Which of 12 crystals with the fluorite structure has a Debye temperature of 341 K, within 20 K? We calculate the Debye temperature with r2SCAN in the unnamed code, one candidate at a time.

The starting point is the mean nearest-neighbour distance of each candidate, which earlier calculations supply as follows.

```json
[
  {"candidate": "VO2", "mean nearest-neighbour distance (Å)": 2.040},
  {"candidate": "YH2", "mean nearest-neighbour distance (Å)": 2.252},
  {"candidate": "NiGe2", "mean nearest-neighbour distance (Å)": 2.460},
  {"candidate": "NbO2", "mean nearest-neighbour distance (Å)": 2.152},
  {"candidate": "IrSn2", "mean nearest-neighbour distance (Å)": 2.758},
  {"candidate": "PtSn2", "mean nearest-neighbour distance (Å)": 2.808},
  {"candidate": "LiGa2", "mean nearest-neighbour distance (Å)": 2.552},
  {"candidate": "PbF2", "mean nearest-neighbour distance (Å)": 2.564},
  {"candidate": "ZnIn2", "mean nearest-neighbour distance (Å)": 2.832},
  {"candidate": "CoSi2", "mean nearest-neighbour distance (Å)": 2.301},
  {"candidate": "LuH2", "mean nearest-neighbour distance (Å)": 2.162},
  {"candidate": "NiSi2", "mean nearest-neighbour distance (Å)": 2.331}
]
```

The choice of the next candidate follows a trend seen in earlier results for crystals with the fluorite structure: a larger mean nearest-neighbour distance mostly comes with a lower Debye temperature. We begin with CoSi2, which gives 563 K. We are above the target and move to PbF2, whose mean nearest-neighbour distance of 2.564 Å is larger. This gives 229 K. A straight line through the last two results puts the target at a mean nearest-neighbour distance of about 2.476 Å. Among the remaining candidates, NiGe2 comes nearest (2.460 Å), and it gives 299 K. A linear estimate from the last two results places the target near a mean nearest-neighbour distance of 2.398 Å. We take NiSi2, the closest of those left at 2.331 Å, and obtain 496 K. After four runs, the search ends without a match. The results so far, together with the rule that guides the search, place the wanted crystal at a mean nearest-neighbour distance between 2.331 Å and 2.460 Å, but none of the untried candidates falls in that range. The closest result belongs to NiGe2, at 299 K.